# Finding the biaxial strain in the (001) plane that gives Ti2BrN2Cl (Pmm2) the density I want

The question is at which biaxial strain in the (001) plane the density of Ti2BrN2Cl (Pmm2) reaches 4.044 g/cm³, within 0.007 g/cm³, and LDA calculations in CP2K 2026.2 are used to find it. We can run the calculation at -1.5, -0.75, 0, +0.75 and +1.5 % and at no other setting.

The search begins at 0 %, which gives 4.014 g/cm³. At this point the result is too low. We know that stretching a crystal usually lowers its density, so the search moves to −0.75 %, and that run gives 4.049 g/cm³. That meets the target within the tolerance, so we can stop here.